Target: net spin moment per atom of 0.4 μB (tolerance 0.1 μB). Candidates: 8 films with (101) faces that contain arsenic. Method: PBEsol, GPAW 26.7.0, one candidate per run.

The mean nearest-neighbour distance of each candidate is known from earlier calculations:

| candidate | crystal structure | film | mean nearest-neighbour distance (Å) |
|---|---|---|---|
| LaCo2As2(101) | I4/mmm | 3.7 Å | 2.376 |
| KFe2As2(101) | I4/mmm | 3.6 Å | 2.513 |
| CsFe2As2(101) | I4/mmm | 3.6 Å | 2.565 |
| SrCo2As2(101) | I4/mmm | 3.7 Å | 2.415 |
| BaCo2As2(101) | I4/mmm | 3.7 Å | 2.472 |
| RbFe2As2(101) | I4/mmm | 7.2 Å | 2.527 |
| CaCo2As2(101) | I4/mmm | 7.4 Å | 2.379 |
| BaFe2As2(101) | I4/mmm | 3.7 Å | 2.518 |

In earlier results for films with (101) faces that contain arsenic, mean nearest-neighbour distance and net spin moment per atom mostly rise together: a larger mean nearest-neighbour distance means a larger net spin moment per atom. This informs which candidate is tried.

1. First calculated: BaFe2As2(101), with a net spin moment per atom of 0.9 μB.
2. The value is too high. SrCo2As2(101), whose mean nearest-neighbour distance is smaller at 2.415 Å, is calculated next and gives 0.4 μB.

The crystal sought has been found, after two runs.